Finding the biaxial strain in the (010) plane that gives TaVO5 (P2_1/m) a target minimum direct gap

Question: at which biaxial strain in the (010) plane does the minimum direct gap of TaVO5 (P2_1/m) come to 2.141 eV, within 0.008 eV? I answer it with LAK calculations in VASP 6.6.1. The structures were relaxed beforehand with r2SCAN. The available settings are -3, -1.5, 0, +1.5 and +3 %, and nothing in between.

The first run, at 0 %, gives 2.101 eV. Too low. One run does not show which way to go, so I try -1.5 %. It gives 2.023 eV. Wrong direction. I go to the other side, +1.5 %. It gives 2.114 eV. The last two points, joined by a straight line, put the target near +2.4 %. Closest available: +3 %. It gives 2.145 eV. This result is within the tolerance, so no further runs are needed.

The runs described above, in the order they were made:

```
strain (%)  minimum direct gap (eV)
0                             2.101
-1.5                          2.023
1.5                           2.114
3                             2.145
```